This section identifies a crystal among 11 crystals of three elements whose density equals 6.04 g/cm³ within 0.10 g/cm³. Each candidate is calculated in turn with r2SCAN in GPAW.

All candidates come with a known mean atomic mass, given in the following table.

```
candidate              mean atomic mass (u)
ZnCdO2 (Cmmm)                          52.4
Li2CuSb (F-43m)                        49.8
LiSnS3 (P4mm)                          44.4
NbAlO4 (P-4m2)                         30.6
RbZn4As3 (P4/mmm)                      71.5
BeWO4 (F-43m)                          42.8
HfTi3Si4 (Pmmm)                        54.3
B3AsN2 (Imm2)                          22.6
BeAl2C2 (P-3m1)                        17.4
NaAlGe (half-Heusler)                  40.9
InTlS2 (I4/mcm)                        95.8
```

In earlier results for crystals of three elements, crystals with a higher mean atomic mass mostly show a higher density. The search relies on this trend. Our first calculation, for Li2CuSb, gives 5.26 g/cm³. This is too low, so we turn to a crystal with a higher mean atomic mass: HfTi3Si4, with a mean atomic mass of 54.3 u, gives 5.92 g/cm³. The result lies below the target, which points to RbZn4As3 with its higher mean atomic mass of 71.5 u. It yields 5.31 g/cm³. RbZn4As3 departs from the expected trend and moves the value away from the target. Other factors than the mean atomic mass play a role, and the search continues. Since the result is too low, the next candidate has a higher mean atomic mass. InTlS2 (95.8 u) gives 6.13 g/cm³. This crystal is therefore the one we look for, and the search ends.